Crystals of space group F-43m screened for a prescribed mean nearest-neighbour distance

Among 14 crystals of space group F-43m, the one with a mean nearest-neighbour distance of 1.9434 Å, within 0.0300 Å, is sought. The mean nearest-neighbour distance is calculated with r2SCAN in VASP for one candidate at a time. The mean atomic mass of each candidate is already known and is listed in the following table.

| candidate | mean atomic mass (u) |
|---|---|
| KNaTaNbO6 | 43.2 |
| Zn2AuGe | 100.1 |
| HfAl2Ru | 83.4 |
| SrCaOsH6 | 36.0 |
| ZrCuHg2 | 139.0 |
| InNiCuAg | 86.2 |
| TiAlCuPt | 83.4 |
| Fe2CoSi | 49.7 |
| SrCaZrNbO6 | 40.8 |
| TiMnAlPt | 81.2 |
| Fe2CoSn | 72.3 |
| KNaNbBiO6 | 46.0 |
| Fe2CoGe | 60.8 |
| Li2GaPt | 69.7 |

Candidates are selected using a trend found in earlier results for crystals of space group F-43m: those with a higher mean atomic mass mostly have a larger mean nearest-neighbour distance.

1. The calculation of SrCaZrNbO6 is carried out first and gives 2.1841 Å.
2. This result is above the target, so a crystal with a lower mean atomic mass is taken next: SrCaOsH6, whose mean atomic mass is 36.0 u. It gives 1.9249 Å.

This crystal is therefore accepted as the one looked for, and the search is concluded.